The question is at which strain along [010] under uniaxial stress the uniaxial stress of ScNbPb2O6 (Pmm2) comes to 1.1 GPa, within 0.2 GPa. The runs use MACE-MPA-0 in MACE. Runs are possible only at -1.6, -0.8, +0.8 and +1.6 %.

The search starts at -1.6 %. The result is -2.2 GPa. The value so far is too low. Since more stretching needs more tensile stress, the next setting is -0.8 %. It gives -1.1 GPa. The last two runs define a straight line. It meets the target near +0.80 %. The closest setting is +0.8 %, which gives 1.2 GPa. This is close enough. The search stops.